To find a crystal with a minimum optical phonon frequency of 84 cm⁻¹ (within 7 cm⁻¹) among 12 crystals of space group I4/mcm, I ran PBEsol calculations in the unnamed code, one candidate after another.

From earlier calculations, the mean nearest-neighbour distance of each candidate is as follows:

<table>
<tr><th>candidate</th><th>mean nearest-neighbour distance (Å)</th></tr>
<tr><td>Mn2B</td><td>2.1053</td></tr>
<tr><td>Al5Ru</td><td>2.5543</td></tr>
<tr><td>Al5Co</td><td>2.4886</td></tr>
<tr><td>Ti5AlSb2</td><td>2.6894</td></tr>
<tr><td>Mn2P</td><td>2.2635</td></tr>
<tr><td>Th2Cu</td><td>2.9710</td></tr>
<tr><td>RuSn2</td><td>2.7756</td></tr>
<tr><td>Al5Ni</td><td>2.5180</td></tr>
<tr><td>KInTe2</td><td>3.0262</td></tr>
<tr><td>ScTlTe2</td><td>2.9884</td></tr>
<tr><td>LuTlTe2</td><td>3.0713</td></tr>
<tr><td>Na2Zn</td><td>2.9325</td></tr>
</table>

Within crystals of space group I4/mcm, earlier results point to a lower minimum optical phonon frequency for those with a larger mean nearest-neighbour distance in most cases, so I used that as a guide.

1. For Al5Ni, the first candidate, the minimum optical phonon frequency came out as 126 cm⁻¹.
2. Too high, so I moved to a crystal with a larger mean nearest-neighbour distance, namely Ti5AlSb2 (2.6894 Å), which gave 80 cm⁻¹.

So this is the crystal in question, and the search ended after two runs.